Calculations with PBEsol in Quantum ESPRESSO are used to find the biaxial strain in the (0001) plane that brings the strain normal to the plane of MgZnTe2 (P3m1) to 1.57 % within 0.20 %. Only the following settings can be evaluated: -2.4, -1.2, +1.2 and +2.4 %.

At −1.2 %, the initial run gives 0.81 %.

The value so far is too low. Since a crystal that is stretched in a plane usually gets thinner across it, the next run uses −2.4 %, which gives 1.65 %. This meets the tolerance, and the search is complete after two runs.